A worked search through crystals that contain indium for a given formation energy

Among 12 crystals that contain indium, the one with a formation energy of −2.04 eV/atom is to be found, to within 0.07 eV/atom. The candidates are calculated one at a time in VASP with PBE. For each candidate, the volume per atom has been calculated before. The values are as follows.

| candidate | structure | volume per atom (Å³) |
|---|---|---|
| InAuO3 | C2/c | 14.3 |
| MnIn2FeO6 | P-6m2 | 12.1 |
| AlGa4InAs6 | P3m1 | 24.7 |
| NbIn7 | Im-3m | 24.5 |
| Ga3In2As4P | R3m | 25.5 |
| AlGa2InO6 | R3 | 10.4 |
| In3SbAs2 | Cm | 31.9 |
| InAgBi2 | Immm | 28.6 |
| Sc2AlInN4 | I-4m2 | 11.3 |
| GaIn3As3P | R3m | 27.4 |
| Er5In11Co6 | Cmmm | 20.5 |
| In2PN | P4/mmm | 17.4 |

In earlier results for crystals that contain indium, crystals with a larger volume per atom mostly showed a higher formation energy. Candidates are therefore picked with this trend in mind.

To begin with, the formation energy of InAgBi2 is calculated. It is 0.10 eV/atom. The value is too high. The next candidate is therefore AlGa2InO6, whose volume per atom of 10.4 Å³ is smaller, and −2.01 eV/atom is found for it. This crystal is therefore the one that was looked for, and the search is complete.